# Adjusting biaxial strain in the (11-20) plane to set the band gap of In2S3 (R-3c)

The question is at which biaxial strain in the (11-20) plane the band gap of In2S3 (R-3c) equals 0.42 eV, to within 0.02 eV. It is answered by PBEsol calculations carried out in ABINIT. Runs are available only at the following settings: -1.5, 0, +1.5 and +3 %.

First run: setting -1.5 %, result 0.55 eV. First run: boundary setting, value too high. Consequently only one direction is open. The next run, with +1.5 %, returns 0.35 eV. From a linear estimate the target lies at about +0.5 %. At 0 %, the nearest available setting, the value is 0.46 eV. The search ends without a setting that satisfies the tolerance. Adjacent settings 0 % and +1.5 % bracket the target of 0.42 eV, but both miss it by more than the tolerance. 0 % comes closest, with 0.46 eV. By linear interpolation, the target would be reached at about +0.5 %.